Which of the crystals that contain zinc has the wanted Debye temperature?

Using MACE-MPA-0 in MACE, we calculate the Debye temperature of 11 crystals that contain zinc one at a time until one comes to 322.1 K, within 9.0 K.

For every candidate we already know the mean atomic mass, given in the following table.

\begin{tabular}{lr}
\hline
candidate & mean atomic mass (u) \\
\hline
Zn4SiSnO8 (I-4) & 38.3 \\
ZnSe3C (R-3c) & 62.9 \\
MgZnSiO4 (I2\_12\_12\_1) & 26.0 \\
Mg2Zn3O5 (Imm2) & 32.5 \\
ZnCdGeO4 (Pmma) & 44.9 \\
Zn5CuO6 (Cm) & 40.5 \\
Zn4TeSeO2 (P-42m) & 62.5 \\
Na4ZnCdS4 (I222) & 39.8 \\
Zn3Be2Se4S (R3m) & 56.2 \\
Ti2ZnAg (P4/mmm) & 67.2 \\
Mg3Zn2CdSe6 (P31m) & 65.8 \\
\hline
\end{tabular}

Previous results for crystals that contain zinc point to a simple trend, in which those with a higher mean atomic mass mostly have a lower Debye temperature. The choice of candidates follows this trend.

The first candidate is Zn4SiSnO8, and its Debye temperature comes out as 373.3 K. The value is too high. ZnCdGeO4 has a higher mean atomic mass, namely 44.9 u, so it comes next, giving 427.8 K. ZnCdGeO4 takes us further from the target, which the rule of thumb does not predict. The mean atomic mass alone does not decide the outcome, so the search goes on. To bring the result down, we choose Zn4TeSeO2, whose mean atomic mass is higher at 62.5 u. The calculation gives 251.2 K. A linear estimate from the last two results places the target near a mean atomic mass of 55.4 u. The closest remaining candidate is Zn3Be2Se4S, at 56.2 u, which gives 315.9 K. With this result inside the tolerance, the search has found its crystal after four runs.